Search among crystals of space group R3m for a given minimum optical phonon frequency

The question here is which of 13 crystals of space group R3m has a minimum optical phonon frequency of 288.56 cm⁻¹, within 6.00 cm⁻¹. I calculated the minimum optical phonon frequency for one candidate at a time with PBEsol in Quantum ESPRESSO. The bulk modulus of each candidate is known from earlier calculations and is listed in the following table.

| candidate | bulk modulus (GPa) |
|---|---|
| ZnAlSbS | 57.2 |
| AlCdSbSe | 52.2 |
| Tl3SbSe3 | 23.3 |
| GaAlN2 | 195.3 |
| YScN2 | 130.7 |
| B2PN | 223.0 |
| GaTlAsP | 61.0 |
| BaTiO3 | 121.5 |
| GeSe | 49.1 |
| HgCdSe2 | 51.9 |
| Pb2ClF3 | 45.0 |
| Zn2CdHgS4 | 67.6 |
| ScZnAlO4 | 164.6 |

Earlier results show a tendency among crystals of space group R3m: a higher bulk modulus mostly goes with a higher minimum optical phonon frequency. This served as a guide for the choice. I began with Tl3SbSe3, which gave 28.17 cm⁻¹. This is too low, so I turned to a crystal with a higher bulk modulus: B2PN, whose bulk modulus is 223.0 GPa. It gave 289.72 cm⁻¹. Its value matches the target of 288.56 cm⁻¹ within the tolerance, so this is the crystal I was looking for.